### Selection of a crystal with a target lattice parameter a from crystals of space group Fm-3m that contain oxygen

Among 11 crystals of space group Fm-3m that contain oxygen, the one with a lattice parameter a of 7.5655 Å, within 0.0300 Å, was sought. The lattice parameter a was calculated for one candidate at a time with MACE-MPA-0 in MACE. The following table gives the known mean atomic mass of every candidate.

```json
[
  {"candidate": "CaLaAl2O6", "mean atomic mass (u)": 32.89},
  {"candidate": "Sr2SbPO6", "mean atomic mass (u)": 42.40},
  {"candidate": "ZrHfSn2O6", "mean atomic mass (u)": 60.31},
  {"candidate": "La2MnNiO6", "mean atomic mass (u)": 48.74},
  {"candidate": "NaNdZr2O6", "mean atomic mass (u)": 44.57},
  {"candidate": "Ba2CaIrO6", "mean atomic mass (u)": 60.30},
  {"candidate": "Ca2SiGeO6", "mean atomic mass (u)": 27.69},
  {"candidate": "CsLiTa2O6", "mean atomic mass (u)": 59.77},
  {"candidate": "Ca2HfGeO6", "mean atomic mass (u)": 42.73},
  {"candidate": "Sr2AgIO6", "mean atomic mass (u)": 50.60},
  {"candidate": "KPb2IO6", "mean atomic mass (u)": 67.64}
]
```

For crystals of space group Fm-3m that contain oxygen, earlier results indicate that the lattice parameter a is mostly larger where the mean atomic mass is higher. This was taken into account when the candidates were chosen.

First, KPb2IO6 was calculated, yielding a lattice parameter a of 8.6236 Å. A crystal with a lower mean atomic mass was needed after this high value, and CaLaAl2O6, at 32.89 u, was calculated, giving 7.5842 Å. This crystal is thus the one that was looked for, and no further candidates were calculated.